Which of the crystals of three elements has the wanted Debye temperature

This entry searches 14 crystals of three elements for one whose Debye temperature is 470 K to within 10 K. Candidates are calculated one after another with SevenNet-0, using SevenNet.

The following table gives, for each candidate, the volume per atom obtained in earlier calculations.

| candidate | structure | volume per atom (Å³) |
|---|---|---|
| AlGa4P5 | Cm | 20.878 |
| TaWMo2 | Heusler | 16.471 |
| Hf2TeN2 | P-3m1 | 16.375 |
| TaNbC2 | Imma | 11.342 |
| NaAgSn | P6_3/mmc | 22.365 |
| HfWC | P3m1 | 14.350 |
| NaNO3 | R-3c | 13.038 |
| Lu2Zr2O7 | Fd-3m | 13.005 |
| SrPbO3 | cubic perovskite | 15.787 |
| Cd2TeSe | P3m1 | 33.136 |
| TaCo2Ir | P4/mmm | 13.135 |
| Lu3PbS4 | Pm-3m | 21.526 |
| In2TeS | R-3m | 27.270 |
| Zr3HfSi4 | Pm | 17.663 |

The choice is guided by earlier results for crystals of three elements, in which the Debye temperature mostly falls as the volume per atom rises.

Starting with SrPbO3, the calculation gives 378 K.

That is too low, so a crystal with a smaller volume per atom is chosen next: TaNbC2, whose volume per atom is 11.342 Å³. It gives 518 K.

A straight line through the last two results puts the target at a volume per atom of about 12.866 Å³. Of the candidates left, Lu2Zr2O7 comes nearest, at 13.005 Å³, and gives 473 K.

The result lies within the allowed deviation from the target, and this crystal ends the search.